We search 9 crystals that contain gallium for one whose minimum direct gap equals 0.67 eV within 0.10 eV. Each candidate requires a calculation with PBEsol, carried out in VASP. Each candidate's mean atomic mass is available beforehand and is shown in the table.

```
candidate     structure  mean atomic mass (u)
Ga6SbAsP4            Pm                    62
ScGaO3             Pnma                    33
AlGa2BN4             Cm                    29
Sc3GaN4           P-3m1                    33
AlGaIn2As2P2       Pmm2                    67
GaSbO4             C2/m                    43
Ga3InTl2P6        P-4m2                    77
AlGa3Ag4Te8          C2                   106
Sc2AlGaN4          Imm2                    30
```

In earlier results for crystals that contain gallium, the mean atomic mass and the minimum direct gap mostly move in opposite directions: a higher mean atomic mass goes with a smaller minimum direct gap. This is used to select the next candidate.

For Ga3InTl2P6, taken first, the result is 0.33 eV.

Since the value lies below the target, Ga6SbAsP4 follows, with its lower mean atomic mass of 62 u. It yields 0.44 eV.

From the last two results, a linear estimate places the target near a mean atomic mass of 31 u. Sc2AlGaN4, with 30 u, is the nearest candidate left and gives 0.65 eV.

With this value the target of 0.67 eV is met within the tolerance, and this crystal is taken as the one sought.